One at a time, candidates from 8 crystals of space group Immm are calculated with MACE-MPA-0 in MACE until one shows a Young's modulus of 125.57 GPa, within 10.00 GPa.

Previous calculations provide the volume per atom for all candidates.

```
candidate  volume per atom (Å³)
Sc4Al3N7                   10.3
ReB4                        8.4
Mg3RuC4                    11.3
HfTiTa2O8                  11.9
Sr3Cu2O5                   14.4
Co5NiPt2                   12.4
Hf3CN2                     11.9
Y3As2P                     24.2
```

Earlier results for crystals of space group Immm show that those with a larger volume per atom mostly have a lower Young's modulus. This relation guides the choice among the candidates. The calculation for the first candidate, Mg3RuC4, yields 137.71 GPa. The value exceeds the target, so the search moves to a larger volume per atom, taking HfTiTa2O8 (11.9 Å³). Its result is 204.19 GPa. Against the rule of thumb, HfTiTa2O8 moved the value away from the target. The volume per atom alone does not decide the result, and the search continues. Since the value is too high, Sr3Cu2O5 is chosen next for its larger volume per atom of 14.4 Å³. It yields 144.64 GPa. Too high a result calls for a larger volume per atom. The choice falls on Y3As2P, whose volume per atom is 24.2 Å³, and it gives 130.44 GPa. This crystal is therefore the one sought, and the search ends.